For AlN (wurtzite) I wanted the strain along [1-100] under uniaxial stress at which the mean nearest-neighbour distance reaches 1.8780 Å, within 0.0010 Å. I searched for it with PET-MAD-S 1.6 calculations in UPET. The settings are limited to -3, -1.5, 0, +1.5 and +3 %, so any run has to use one of them.

The search began at +3 %, with a result of 1.8971 Å.

The current value is too high. Stretching a crystal usually moves its atoms apart, so I chose 0 % as the next setting. It gave 1.8879 Å.

The last two runs put the target at about −3.2 % on a straight line. At −3 %, the nearest available setting, I got 1.8683 Å.

A linear estimate from the last two runs points to about −1.5 %. I used −1.5 %, the closest available setting, and it gave 1.8778 Å.

Since this lies within the tolerance, no further runs were needed. The search took four runs in total.